Finding the biaxial strain in the (010) plane that gives Sr2Mn2O5 (Pbam) its target volume per atom

Task for Sr2Mn2O5 (Pbam): tune the biaxial strain in the (010) plane until the volume per atom hits 13.16 Å³, within 0.02 Å³. All runs use MACE-MPA-0 in MACE 0.3.16. The setup allows runs at -1.5, -0.75, 0, +0.75 and +1.5 % and at no other settings.

First run at 0 %: 13.33 Å³. So far the value is too high, and stretching a crystal usually gives it more volume. This points to -0.75 % as the next setting. It gives 13.24 Å³.

From the last two runs a straight line gives roughly -1.42 %. We take -1.5 % as the nearest setting. Result: 13.15 Å³. This meets the target of 13.16 Å³, so no further runs are needed.